### Screening of crystals of three elements for a target shear modulus

Calculations with PET-OMAD-S in UPET 0.3.1 are used to find, among 14 crystals of three elements, one with a shear modulus of 45.36 GPa within 5.00 GPa. Each calculation treats a single candidate.

The following table lists the candidates together with their volume per atom, taken from earlier calculations.

| candidate | structure | volume per atom (Å³) |
|---|---|---|
| SiGe2Pb | I-42d | 25.778 |
| AlRu4Ge3 | Im-3m | 13.287 |
| GaInN2 | P4/nmm | 11.147 |
| In2B3N5 | Imm2 | 8.894 |
| Zn2SO | P-4m2 | 15.142 |
| AlGa2As3 | P3m1 | 22.789 |
| Nb5C2N3 | Immm | 10.756 |
| LiZnP | half-Heusler | 15.197 |
| KYCu10 | P6/mmm | 14.702 |
| Zn5Te3Se2 | Cm | 25.631 |
| Pb5SeS4 | I4/mmm | 26.288 |
| Li2MgTl | Heusler | 18.546 |
| Hf2CN | P4/mmm | 11.788 |
| ZnCd4Te5 | R3m | 32.983 |

Within crystals of three elements, those with a larger volume per atom have in earlier results mostly shown a lower shear modulus. The next candidate is chosen with this in mind.

1. SiGe2Pb is calculated first and gives 26.91 GPa.
2. The value lies below the target. Choosing a smaller volume per atom, the next candidate is AlGa2As3 at 22.789 Å³, giving 36.95 GPa.
3. A straight line through the two latest results reaches the target at a volume per atom near 20.285 Å³. With 18.546 Å³, Li2MgTl is the nearest remaining candidate and gives 18.60 GPa.
4. Against the expected tendency, Li2MgTl lies further from the target than the previous candidate. The volume per atom is thus not the only factor, and the search goes on. Being below the target, the result points to a crystal with a smaller volume per atom. For KYCu10, with 14.702 Å³, the calculation gives 42.25 GPa.

At 42.25 GPa, the value for KYCu10 lies within the tolerance, which concludes the search after four runs.